**Searching point defects in crystals that contain silicon for a wanted maximum gap near the Fermi level**

Among 17 point defects in crystals that contain silicon, we looked for one with a maximum gap near the Fermi level of 2.014 eV, within 0.100 eV. The maximum gap near the Fermi level was calculated with PBE in VASP, candidate by candidate. The distance to the site's neighbours of every candidate was already known from earlier calculations. Here they are.

| candidate | crystal structure | defect | mean distance to neighbours (Å) |
|---|---|---|---|
| SiO2 | P3_121 | 16.7% B | 1.4636 |
| Si2GeSnO8 | Cmm2 | Ga-doped, cell of 24 atoms | 1.9818 |
| Hf3Si3N8 | R-3m | O-doped, cell of 28 atoms | 2.1046 |
| TiSi2O6 | C222 | Ga-doped, cell of 36 atoms | 1.8320 |
| Si2C3 | I-4m2 | F-doped, cell of 50 atoms | 2.1542 |
| LaTaSi2O8 | I-4m2 | In-doped, cell of 36 atoms | 2.1109 |
| TiSiN2O | Cm | 25% F | 1.9478 |
| Si3Ge2 | Cm | Sb-doped, cell of 30 atoms | 2.6273 |
| Mg2SiGeN4 | Pc | S-doped, cell of 32 atoms | 2.3231 |
| SiGeN2O | Cm | In-doped, cell of 30 atoms | 2.0691 |
| Zn2SiO4 | I-42d | B-doped, cell of 28 atoms | 1.4934 |
| CaSiSnO5 | C2/c | Al-doped, cell of 32 atoms | 1.9323 |
| Si3Ge9N16 | P1 | Sn-doped, cell of 28 atoms | 2.0155 |
| HfNiSi | I-4m2 | Ga-doped, −0.75% biaxial strain in the (001) plane, cell of 24 atoms | 2.5451 |
| SiGe3N4O2 | P1 | C-doped, cell of 30 atoms | 1.8828 |
| SiC | Imm2 | 25% N, +2.25% biaxial strain in the (110) plane | 1.9359 |
| VCoSi | half-Heusler | Fe-doped, cell of 48 atoms | 2.3376 |

We relied on a trend seen in point defects in crystals that contain silicon. Where the distance to the site's neighbours was larger, the maximum gap near the Fermi level was mostly smaller. The next candidate was picked on that basis. O-doped Hf3Si3N8 was calculated first. The maximum gap near the Fermi level was 1.409 eV. This was too low. We picked TiSiN2O with 25% F, with a smaller distance to the site's neighbours of 1.9478 Å. The result was 1.975 eV. This crystal met the target of 2.014 eV. The search ended.